This workflow searches 10 crystals of space group C2/m for one whose volume per atom equals 14.75 Å³ to within 0.20 Å³, calculating candidates one after another with EAM in LAMMPS 22 Jul 2025. Already known for every candidate, the mean atomic mass is given in the following table.

```
candidate  mean atomic mass (u)
Co2Cu                     60.47
Fe3Ni                     56.56
Co2Ni3Cu                  59.58
Ni2Cu3                    61.60
FeNi3                     57.98
Pt6WMo2                  171.80
PdPt                     150.75
AlPb                     117.09
WMo5                     110.60
Au2PdPt12                189.42
```

Earlier results for crystals of space group C2/m indicate that a higher mean atomic mass mostly goes with a larger volume per atom, and the workflow uses this to choose among the candidates.

Beginning with Pt6WMo2, the workflow obtains a volume per atom of 15.62 Å³.

With the last result too high, PdPt is chosen next for its lower mean atomic mass of 150.75 u. Its calculation gives 14.74 Å³.

With this value the crystal meets the requirement, and no further candidates need to be calculated.